### Finding the thickness of a film with (110) faces that gives GaAs (zinc blende) a chosen ionisation energy

This page records a search for the thickness of a film with (110) faces at which the ionisation energy of GaAs (zinc blende) comes to 5.248 eV, with a tolerance of 0.005 eV. All runs use HSE06@PBE in GPAW 26.7.0. Structures were not relaxed in these runs but taken from a prior relaxation with PBE. Only the settings 4.1, 10.2, 16.3 and 22.4 Å are available for runs.

The search begins with a run at 4.1 Å, giving 5.623 eV.

The first run used the setting at one end of the range, and its value came out too high. That leaves only the settings on one side, so 10.2 Å is tried next. It gives 5.281 eV.

Since the last step fell short of the target while moving the right way, we continue to 22.4 Å. The result is 5.237 eV.

Between 10.2 Å and 22.4 Å the result crosses the target, so we run at 16.3 Å, which sits between the two. This yields 5.250 eV.

The result lies within the tolerance, which ends the search after four runs.